**Finding the biaxial strain in the (11-20) plane that gives Al3CoCu (P3m1) a chosen strain normal to the plane**

The target is a strain normal to the plane of -2.54 % for Al3CoCu (P3m1), within 0.30 %, and the variable to adjust is the biaxial strain in the (11-20) plane. Each run was a calculation with CHGNet 0.3.0 in the chgnet package. The calculations were limited to the settings -2, -1, +1 and +2 %. Any answer therefore refers to one of these values rather than to a point in between.

Starting at -2 % gives a value of 2.64 %. It is known that a crystal that is stretched in a plane usually gets thinner across it. As the result up to this point was too high, this pointed towards +1 %, which gave -1.21 %. A linear estimate based on the last two runs gives about +2.0 %. The nearest available setting is +2 %, and there the result is -2.42 %. This is close enough to -2.54 % to meet the tolerance, and so the search ended.

The following table brings together all of the runs, listed in the order they were completed.

| strain (%) | normal strain (%) |
|---|---|
| -2 | 2.64 |
| 1 | -1.21 |
| 2 | -2.42 |